Searching crystals of 5 elements for a given effective electron mass

The task is to find, among 10 crystals of 5 elements, one whose effective electron mass is 0.92 mₑ to within 0.03 mₑ. Each candidate is calculated separately with rVV10 in the unnamed plane-wave code. We begin from earlier calculations, which give the following band gap for the candidates.

```
candidate      structure  band gap (eV)
H3C4S2NO             P-1          1.032
Ag2C2SN2O             Pm          1.876
Ge2SnPbSe3S           Cm          0.732
ScGeSnSbS5          P3m1          0.670
H2C10SO2F4           P-1          2.626
NiH12C12N2Cl4        P-1          0.591
Ge2Pb2TeSe2S          Pm          0.432
Cu2C2SN2O             Pm          1.862
Au2C2SN2O             Pm          1.554
H2SeC10O2F4          P-1          2.533
```

Among crystals of 5 elements, a larger band gap mostly goes with a larger effective electron mass, according to earlier results. We use this to choose the next candidate. We begin with Ge2SnPbSe3S. Its effective electron mass comes out as 0.33 mₑ. The result is below the target. We therefore turn to a crystal with a larger band gap, namely H2SeC10O2F4 (2.533 eV), and obtain 1.07 mₑ. This is too high, so the next candidate should have a smaller band gap: Cu2C2SN2O, with 1.862 eV. It gives 0.92 mₑ. This is the crystal we were looking for, so the search ends here.